Among 9 crystals that contain tellurium, we seek one with a density of 6.019 g/cm³ (within 0.100 g/cm³). Candidates are calculated singly, with PBEsol in VASP, until one meets this.

For each candidate we already know the mean atomic mass, as listed below.

| candidate | structure | mean atomic mass (u) |
|---|---|---|
| LaYSb2Te2 | P4mm | 121.1 |
| Zn3HgTe4 | Cm | 113.4 |
| Hg2TeS | P4/mmm | 140.2 |
| Mg7PbTe2Se6 | Amm2 | 69.1 |
| WTeO6 | R-3 | 50.9 |
| ZnCd3Te2SeS | Pm | 96.1 |
| MgSnTe2 | R-3m | 99.6 |
| Mg6TeSe3S2 | C2 | 47.9 |
| LuTe | zinc blende | 151.3 |

Within crystals that contain tellurium, earlier calculations suggest that a higher mean atomic mass usually comes with a higher density. That tendency guides which candidate is tried next.

The first candidate is LaYSb2Te2, whose density comes out as 7.022 g/cm³. That is too high, so the next candidate is a crystal with a lower mean atomic mass: MgSnTe2, whose mean atomic mass is 99.6 u. It gives 5.757 g/cm³. As the result lies below the target, the next choice is Zn3HgTe4, with a higher mean atomic mass of 113.4 u. It gives 6.380 g/cm³. This brings the search to a close after three runs. The target was 6.019 g/cm³, and the results indicate that the wanted crystal should have a mean atomic mass between 99.6 u and 113.4 u. Since no untried candidate lies between these values, nothing further is computed. The best approach came from MgSnTe2, at 5.757 g/cm³.